**On the ionisation energy of films with (100) faces and the search for a target value**

A crystal with an ionisation energy of 9.18 eV within 0.20 eV is sought among 10 films with (100) faces. The calculations, performed one candidate at a time, employ LDA in GPAW. Structural relaxation preceded the present calculations and was carried out with PBE. The band gap of each candidate, known from earlier calculations, is listed below.

```
candidate         crystal structure                   film  band gap (eV)
SiSn(100)                      Pmma        8.4 Å, H-capped          1.022
VAlO4(100)                    I-4m2                  5.5 Å          0.734
Mg5CdO6(100)                   C2/m                  9.2 Å          0.883
LiAgF2(100)                  Pmn2_1                  9.4 Å          1.024
Al2Ga3As3P2(100)               Imm2                  6.0 Å          0.399
Si3Pb2C5(100)                    C2                 15.0 Å          0.914
CO2(100)                   P4_12_12                  8.2 Å          4.875
SnO2(100)                         –  7 Å, O at the surface          1.480
GaInP2(100)                  Pmn2_1                  6.1 Å          1.120
KAlF4(100)                    I-4m2                 14.6 Å          5.878
```

Within films with (100) faces, a larger band gap has mostly been found together with a higher ionisation energy in previous results, and this observation informs which candidate is examined next.

1. Calculation of the ionisation energy of LiAgF2(100), the first candidate, gives 6.33 eV.
2. The result being too low, the search proceeds to CO2(100), whose band gap of 4.875 eV is larger. It returns 9.15 eV.

Accordingly, this is the crystal in question, and the search ends here.